# Progress on finding a wanted work function among films that contain bismuth

We calculate the work function of 9 films that contain bismuth one by one with PBEsol in Quantum ESPRESSO until one reaches 4.483 eV within 0.030 eV.

The following table collects the mean nearest-neighbour distance of the candidates from earlier calculations.

```
candidate	crystal structure	film	mean nearest-neighbour distance (Å)
Na11Ag4Bi5(110)	–	13 Å, Ag at the surface	3.06
Sr2Bi(100)	I4/mmm	7.5 Å	3.41
SnBi(11-20)	–	9 Å, Sn at the surface	3.05
MnBi(11-20)	NiAs type	6.3 Å	2.79
CaBi2(001)	Cmcm	11.3 Å	3.20
RhPbBi(010)	Ima2	10.1 Å	2.75
In2Bi(11-20)	P6_3/mmc	8.1 Å	3.13
ScBi(001)	rock salt	18.0 Å	2.94
PtBi2(100)	I4/mmm	8.5 Å	2.85
```

For films that contain bismuth, earlier results show that the work function mostly falls as the mean nearest-neighbour distance rises, with a larger mean nearest-neighbour distance giving a smaller work function. This steers the search.

The first candidate is In2Bi(11-20), and its work function comes out at 3.769 eV.

Too low. We therefore turn to PtBi2(100), whose mean nearest-neighbour distance is smaller at 2.85 Å, and obtain 4.463 eV.

The result identifies this crystal as the one sought, which completes the search.